# Pressure and the lattice parameter c of LuHfAlO5 (Amm2)

Calculations with optB88-vdW in SIESTA were run to find the pressure that brings the lattice parameter c of LuHfAlO5 (Amm2) to 10.401 Å, within 0.007 Å. Calculations can only be run at 0, 2, 4 and 6 GPa.

A first run at 0 GPa results in 10.462 Å. So far the value is too high. Since pressure usually shortens the lattice parameters, the next setting lies on the side that corrects this, and 4 GPa gives 10.385 Å.

At 2 GPa, between 0 GPa and 4 GPa, where the target is bracketed, the value is 10.422 Å. The search ends without a match. Between 2 GPa and 4 GPa, which are neighbours among the available settings, the target of 10.401 Å is bracketed, yet both results miss the tolerance. The nearer one belongs to 4 GPa (10.385 Å), and linear interpolation puts the target at about 3.1 GPa.